Question: which of 12 crystals of space group I4/mmm that contain hydrogen reaches a density of 1.704 g/cm³, within 0.400 g/cm³? Candidates are taken one by one and calculated with PBE in VASP 6.6.1.

The mean atomic mass of each candidate is already known and is listed below.

| candidate | mean atomic mass (u) |
|---|---|
| MgH2 | 8.8 |
| Hf3H4 | 77.1 |
| CaTl2H2 | 90.2 |
| ZnH5 | 11.7 |
| ZnH2I4 | 82.1 |
| Dy2H | 108.7 |
| Zn2HO4 | 28.0 |
| Li3H2 | 4.6 |
| Hf5H2 | 127.8 |
| Sb2P3H | 56.2 |
| In2SiH2 | 51.9 |
| BiH | 105.0 |

Earlier results for crystals of space group I4/mmm that contain hydrogen show that those with a higher mean atomic mass mostly have a higher density. This guides the choice of the next candidate.

We start with CaTl2H2. Its density comes out as 6.788 g/cm³. Too high, so a lower mean atomic mass is wanted next. In2SiH2, with 51.9 u, gives 5.109 g/cm³. The result is too high. We move to a crystal with a lower mean atomic mass, ZnH5 (11.7 u), which gives 1.661 g/cm³. That matches the target 1.704 g/cm³ within the tolerance, and the search ends after three runs.